Target: an effective hole mass of 1.08 mₑ within 0.03 mₑ, among 11 crystals that contain lanthanum. Each candidate was calculated individually with LDA using FLEUR. All crystal structures were relaxed beforehand with PBE. Earlier calculations give the following values of the band gap for the candidates.

```
candidate  structure  band gap (eV)
KLaTeS           R3m           1.64
LaYGa2O6      P4/mmm           2.94
LaZnPO        P4/nmm           0.48
La4N3F3         P2/m           0.84
Li3LaAsP        P3m1           0.50
LaScAl2O6       Imm2           3.64
La2TiPbO6        R-3           2.14
LaBeSbO       P4/nmm           0.57
LaLuAl2O6       Imm2           4.38
LaLuAl2O6      I-42m           3.79
Li3LaSbP        P3m1           0.33
```

Earlier results for crystals that contain lanthanum show that those with a larger band gap mostly have a larger effective hole mass. This trend guided the choice of candidates.

1. The search starts with KLaTeS, which gives 0.61 mₑ.
2. Since the value falls short of the target, LaScAl2O6 was taken next because of its larger band gap of 3.64 eV. The result is 1.08 mₑ.

This crystal meets the criterion, and the search stops here.